Among 13 films with (001) faces that contain oxygen, we looked for an ionisation energy of 6.01 eV, within 0.20 eV. The ionisation energy was computed with PBE in GPAW 26.7.0 for one candidate at a time. The candidates and their mean nearest-neighbour distance, taken from earlier calculations, are given below.

| candidate | crystal structure | film | mean nearest-neighbour distance (Å) |
|---|---|---|---|
| SrO(001) | – | 13 Å, Sr at the surface | 2.541 |
| SrSnO3(001) | Pnma | 11.6 Å | 2.139 |
| Si2Sn3O10(001) | – | 8 Å, Si at the surface | 1.832 |
| HfSnO4(001) | P2/c | 7.9 Å | 2.065 |
| Si2SnO6(001) | C2/c | 10.2 Å | 1.702 |
| MgZnCdO3(001) | – | 9 Å, Cd at the surface | 2.126 |
| Ti3S2O4(001) | – | 7 Å, S at the surface | 2.023 |
| ZrHfO4(001) | P2_1 | 15.8 Å | 2.064 |
| Ge5S2O8(001) | – | 9 Å, S at the surface | 1.817 |
| BiVO4(001) | I4_1/a | 8.8 Å | 1.841 |
| CaMgZnO3(001) | – | 9 Å, Ca at the surface | 2.126 |
| ZrSiO4(001) | I4_1/a | 10.6 Å | 1.750 |
| Sr2ZrHfO6(001) | P2_1/c | 11.7 Å | 2.122 |

Earlier results for films with (001) faces that contain oxygen show that those with a larger mean nearest-neighbour distance mostly have a lower ionisation energy. We used this to guide the choice.

MgZnCdO3(001) was calculated first. It gives 4.48 eV. The result falls short of the target. BiVO4(001), with its smaller mean nearest-neighbour distance of 1.841 Å, gives 7.22 eV. A straight line through the last two results puts the target at a mean nearest-neighbour distance of about 1.967 Å. Of the remaining candidates, Ti3S2O4(001) comes nearest (2.023 Å). It gives 6.86 eV. To lower the result, we chose Sr2ZrHfO6(001), whose mean nearest-neighbour distance is larger (2.122 Å). This gives 5.75 eV. To raise the result, we chose HfSnO4(001), whose mean nearest-neighbour distance is smaller (2.065 Å). This gives 5.94 eV. This is the crystal that was sought.